Selecting among crystals that contain tantalum by maximum zone-centre phonon frequency without LO shift

Goal: a maximum zone-centre phonon frequency without LO shift of 285.0 cm⁻¹, within 30.0 cm⁻¹, among 11 crystals that contain tantalum. Candidates are run singly with MACE-MPA-0 in MACE. The table gives the known mean atomic mass of every candidate.

```
candidate   structure  mean atomic mass (u)
TaPt4Ge         P-6m2                 172.3
TaN         rock salt                  97.5
Ta4Al11Ru        C222                  70.1
TaNb5N6         P-62m                  60.8
K3TaNb2O9        Amm2                  41.9
LaTiTaNbO8         P2                  49.1
TaCo2W2        I4/mmm                 133.3
ZrHfTaO6         P3m1                  60.7
TaNbCN           Pmm2                  75.0
TaB2         P6_3/mmc                  67.5
HfTiTa2O8        Immm                  59.7
```

In earlier results for crystals that contain tantalum, the mean atomic mass and the maximum zone-centre phonon frequency without LO shift mostly move in opposite directions. A candidate with a higher mean atomic mass is therefore expected to have a lower maximum zone-centre phonon frequency without LO shift.

The search starts with TaB2: maximum zone-centre phonon frequency without LO shift is 805.0 cm⁻¹.

The result is above target. Next is TaCo2W2, with a higher mean atomic mass of 133.3 u, giving 173.4 cm⁻¹.

To raise the value, TaN (mean atomic mass 97.5 u, so lower) is tried: 266.2 cm⁻¹.

The target is met within the tolerance, and this crystal ends the search.